Here's the question. At what pressure does the density of AlB2PN2 (P-6m2) reach 2.452 g/cm³, within 0.010 g/cm³? We answer it with PET-OMat-S+D3(BJ) calculations in UPET 0.3.1. Runs are possible at 0, 1, 2 and 3 GPa. That's the full list.

First run: 3 GPa. Result: 2.471 g/cm³. The last value was too high. We know pressure raises the density. That tells us the side to search. 1 GPa is next, and it gives 2.363 g/cm³. So the target lies between the results at 1 GPa and 3 GPa. We pick 2 GPa, which sits between them. It gives 2.417 g/cm³. Look at 2 GPa and 3 GPa. They are next to each other, and 2.452 g/cm³ lies between their results. But neither is within the tolerance. 3 GPa is closer, with 2.471 g/cm³. If we join the two results with a straight line, we reach 2.452 g/cm³ at roughly 2.6 GPa.